The question here is which share of Ta replaced by Cr sets the density of Ta5NbC6 (Pmmm) to 10.533 g/cm³, within 0.300 g/cm³, and we answer it with PET-OMat-S calculations in UPET 0.3.1. Only the settings 0, 40, 60, 80 and 100 % are open to calculation.

We start at 0 % and obtain 13.146 g/cm³. A first result above the target at the outermost setting leaves only one direction open. The search therefore turns to 60 % and finds 9.173 g/cm³. The last two runs, joined by a straight line, point to about 39 %. At 40 %, the nearest available setting, the result is 10.544 g/cm³. This lies within the tolerance of the target, so the search ends.